Goal: among 11 crystals of two elements, find one with an effective hole mass of 0.144 mₑ within 0.030 mₑ. Each candidate is calculated in turn with PBEsol using Elk. Structures used here were relaxed beforehand with PBE. The minimum direct gap of each candidate is known from earlier calculations, as listed below.

\begin{tabular}{lr}
\hline
candidate & minimum direct gap (eV) \\
\hline
AlN (wurtzite) & 3.95 \\
Y2O3 (P-3m1) & 4.30 \\
Si2Ge (I-4m2) & 0.53 \\
CaTe (rock salt) & 2.58 \\
CdSe (wurtzite) & 0.41 \\
Sn3As4 (P-43m) & 0.45 \\
CaS (rock salt) & 3.08 \\
MgO (rock salt) & 4.41 \\
CaO (rock salt) & 3.94 \\
CaSe (rock salt) & 2.91 \\
Cs3Sb (Fm-3m) & 0.90 \\
\hline
\end{tabular}

For crystals of two elements, a larger minimum direct gap has mostly gone with a larger effective hole mass in earlier results. The choice is guided by that.

With Sn3As4 as the starting point, the result is 0.389 mₑ. Above target, so the search moves to a smaller minimum direct gap: CdSe at 0.41 eV gives 0.147 mₑ. That matches the target of 0.144 mₑ, so this is the crystal the search was looking for. Total: two runs.